Here are 15 crystals that contain aluminium. We want one whose formation energy comes to -0.21 eV/atom, within 0.04 eV/atom. Candidates are calculated one after another with PBE in Quantum ESPRESSO. Before any calculation, the mean atomic mass of every candidate is at hand:

```
candidate,mean atomic mass (u)
LuScAl2O6 (I-42m),37.0
MnAlInCu (P4mm),65.1
Sc2AlGaN4 (P4/mmm),30.3
Al2Co (I4/mmm),37.6
Al3SbN2 (P3m1),38.5
Sc2Al3BN6 (Cm),22.1
AlGaInSb3 (P3m1),96.1
ScAl4Ga2InN8 (I4mm),32.5
Al2CoNi (Imm2),42.9
AlGaIn4N6 (Cm),53.3
Al8CoNiCu4Pt2 (Fmm2),61.1
Al2In3BN6 (P31m),41.1
Al2GaIn2N5 (R3m),42.3
AlGaBN3 (C222_1),24.9
Al5Cu3Ag2 (C2/m),54.1
```

For crystals that contain aluminium, the mean atomic mass and the formation energy tend to rise together. Earlier results show that a higher mean atomic mass mostly means a higher formation energy. The search follows that hint.

First up is Al3SbN2, with a result of -0.72 eV/atom. That is too low, so the next candidate should have a higher mean atomic mass. The choice is AlGaIn4N6, whose mean atomic mass is 53.3 u. It gives -0.21 eV/atom. It lies within the tolerance, so this is the crystal that was sought. The search took two runs.